For YAlO3 (R-3c), the question is which biaxial strain in the (0001) plane brings the band gap to 6.369 eV, within 0.009 eV. This is answered by calculations with TASK in GPAW 26.7.0. The crystal structures had been relaxed with PBEsol before these calculations. Runs are limited to 0, +0.5, +1 and +1.5 %, and no intermediate settings are available.

We begin at 0 %, which gives 6.541 eV. A value that is too high at the outermost setting leaves only one direction for the search. The next run therefore used +0.5 %, and the value obtained was 6.508 eV. This step went the right way without reaching the target. Continuing in the same direction to +1 % gives 6.444 eV. The last two results define a straight line that meets the target at about +1.59 %. At +1.5 %, the nearest setting available, the value is 6.363 eV. The result is within the tolerance of the target value, so no further runs are needed.